# KTaO3 (cubic perovskite): finding the right biaxial strain in the (001) plane for a target volume per atom

So for KTaO3 (cubic perovskite), we're looking for the biaxial strain in the (001) plane where the volume per atom comes out at 12.27 Å³, within 0.03 Å³. The runs are PBEsol, done in the unnamed code. The choices are -3, -2, -1 and 0 %. Those are the only settings we can run.

At 0 %, the result is 12.66 Å³. That's our starting point. Our value is too high. Because stretching a crystal usually gives it more volume, the next step is −2 %. It gives 12.25 Å³. Close enough to 12.27 Å³. We can stop.